This record asks which of 8 crystals that contain tin has an onset of strong absorption of 2.85 eV, to within 0.04 eV. The onset of strong absorption is calculated for one candidate at a time with rev-vdW-DF2 in VASP 6.6.1. Values of band gap from earlier calculations are listed for every candidate below.

| candidate | structure | band gap (eV) |
|---|---|---|
| SnS2 | P6_3mc | 1.0 |
| Sn2O3 | R-3 | 2.4 |
| Mg2ZnSn3O6 | Pm | 1.4 |
| SnPb5O8 | P-1 | 2.3 |
| GeSn3O6 | R3 | 2.6 |
| SnS | Cmcm | 0.3 |
| GeSnO3 | R-3 | 2.7 |
| Ge3SnO6 | R3 | 2.9 |

For crystals that contain tin, earlier results link a larger band gap to a higher onset of strong absorption in most cases, so candidates were chosen with this in mind. The first candidate is GeSn3O6, with an onset of strong absorption of 2.91 eV. Too high. Moving to a smaller band gap, the search takes Sn2O3, at 2.4 eV, which returns 2.84 eV. This crystal is therefore the one sought, and the search ends here.